Among 11 crystals of space group Pm-3, one with a density of states near the Fermi level of 1.528 states/eV per atom (tolerance 0.030 states/eV per atom) is sought. Each candidate is calculated separately, AM05 in VASP 6.6.1.

Known mean nearest-neighbour distances of the candidates, from earlier calculations:

| candidate | mean nearest-neighbour distance (Å) |
|---|---|
| Nb6GaPt | 2.6225 |
| V6RuGe | 2.4018 |
| V6SiGe | 2.3577 |
| V6FeGe | 2.3369 |
| RhIrW6 | 2.5405 |
| V6OsGe | 2.4063 |
| Nb6GaPb | 2.6272 |
| Nb6AlGa | 2.6284 |
| Ta6RhIr | 2.6260 |
| RhIrMo6 | 2.5324 |
| Nb6GaSn | 2.6353 |

Earlier results for crystals of space group Pm-3 show that those with a larger mean nearest-neighbour distance mostly have a higher density of states near the Fermi level. This guides the choice of the next candidate.

First candidate: RhIrW6, density of states near the Fermi level 0.987 states/eV per atom. The result is too low. Moving to a larger mean nearest-neighbour distance, Nb6GaSn at 2.6353 Å gives 1.545 states/eV per atom. The result is close enough to 1.528 states/eV per atom, and the search ends with this crystal.